We looked for the strain along [010] under uniaxial stress at which the transverse strain of NiPtSi2 (Pmn2_1) comes to 0.17 %, allowing a tolerance of 0.04 %. Each run used PBEsol in VASP. Calculations are available only at the following settings: -1, -0.5, +0.5 and +1 %.

A first calculation at -1 % yields 0.37 %. The value so far is too high. Since a crystal that is stretched in one direction usually shrinks across it, the next setting to try is +0.5 %, which gives -0.18 %. A straight line through the last two runs reaches the target at about -0.45 %. The nearest available setting is -0.5 %, which gives 0.18 %. The search is finished: the result lies within the tolerance, reached in three runs.

All runs mentioned so far are collected in the following table, in the order they were carried out.

| strain (%) | transverse strain (%) |
|---|---|
| -1 | 0.37 |
| 0.5 | -0.18 |
| -0.5 | 0.18 |